Finding the biaxial strain in the (0001) plane that gives Li2TaNbO6 (R3) its desired minimum direct gap

Calculations with PBE, performed in VASP 6.6.1, are used to locate the biaxial strain in the (0001) plane at which Li2TaNbO6 (R3) has a minimum direct gap of 3.549 eV, within 0.005 eV. Within this study, a crystal can be computed at 0, +1.2, +2.4 and +3.6 % only.

The search begins at +1.2 %, where the result is 3.519 eV. Too low, then, though one run cannot tell which way to adjust. A second run at +2.4 % produces 3.485 eV. A linear estimate from the two most recent results points to roughly +0.1 %. The closest setting that can be used is 0 %, and it yields 3.547 eV. This meets the target within the tolerance, and three runs were needed in all.

The following table summarises each of these runs in turn, from the first to the last.

| strain (%) | minimum direct gap (eV) |
|---|---|
| 1.2 | 3.519 |
| 2.4 | 3.485 |
| 0 | 3.547 |